The question for this part of the work was which of 13 crystals that contain cadmium reaches an effective electron mass of 0.205 mₑ, within 0.020 mₑ. We answered it with PBE calculations in VASP, one candidate after another.

The table below lists the band gap of the candidates, taken from calculations carried out earlier.

```
candidate     structure  band gap (eV)
CdPbSe2            R-3m            0.5
MgCd2Se2S          Imm2            1.2
Mg2Zn3Cd2S7         R3m            1.5
TiCdSbN            P3m1            0.4
Cd5Se4S             R3m            0.5
Zn3CdTe3S            Pm            0.7
MgZnCd3Te4Se       C222            0.9
BeCd2HgTe4           Pm            0.6
Cd5Te3Se2         I-4m2            0.4
Zn2Cd2HgSe4S         Cm            0.3
CaZnCdS3           P3m1            1.5
Cs2CdFeSi6N6      Fm-3m            1.7
Zn3Cd5Se8            Cm            0.6
```

Within crystals that contain cadmium, earlier results show the band gap and the effective electron mass rising together for the most part, with a larger band gap mostly meaning a larger effective electron mass, and this informed the order of the search.

Our starting point was Zn3Cd5Se8, for which the calculation gave 0.063 mₑ. The result was too low. We therefore chose a candidate with a larger band gap, MgZnCd3Te4Se with 0.9 eV, and obtained 0.086 mₑ. This is too low, so we turned next to a crystal with a larger band gap, namely Mg2Zn3Cd2S7, whose band gap is 1.5 eV. It gave 0.187 mₑ. The search therefore stopped with this crystal as the one being looked for.